There are 12 crystals of space group Pbam to choose from. We want one whose band gap is 1.1 eV, to within 0.1 eV. The band gap is calculated for each candidate in turn, with VASP 6.6.1 at the PBE level.

Earlier calculations cover the mean nearest-neighbour distance of each candidate. The values are collected in this table.

```
candidate  mean nearest-neighbour distance (Å)
KCO2                                     1.666
S                                        1.987
Sr2PbO4                                  2.317
Sr2HfO4                                  2.220
Ca2HfO4                                  2.175
Ta2S5                                    2.303
Mg2SnO4                                  2.051
Ca2SnO4                                  2.183
Ca2PbO4                                  2.251
Ga3Pd5                                   2.579
La2SnS5                                  2.697
Ta2O5                                    1.873
```

The choice is guided by earlier results for crystals of space group Pbam. They show that a larger mean nearest-neighbour distance mostly comes with a smaller band gap.

The first candidate is Ca2HfO4. Its band gap comes out as 3.9 eV. The result is above the target. The next candidate should have a larger mean nearest-neighbour distance. We take La2SnS5, whose mean nearest-neighbour distance is 2.697 Å, and get 0.0 eV. Drawing a straight line through the last two results gives a mean nearest-neighbour distance of about 2.550 Å. We pick Ga3Pd5, whose mean nearest-neighbour distance of 2.579 Å is closest. It gives 0.0 eV. Below target. The next choice is Sr2PbO4, with a smaller mean nearest-neighbour distance of 2.317 Å. Its result is 1.4 eV. Status: finished, no crystal found. From the results and the search rule, the wanted crystal would need a mean nearest-neighbour distance from 2.317 Å to 2.579 Å. No remaining candidate has a mean nearest-neighbour distance in that span. The closest value was the one for Sr2PbO4, at 1.4 eV.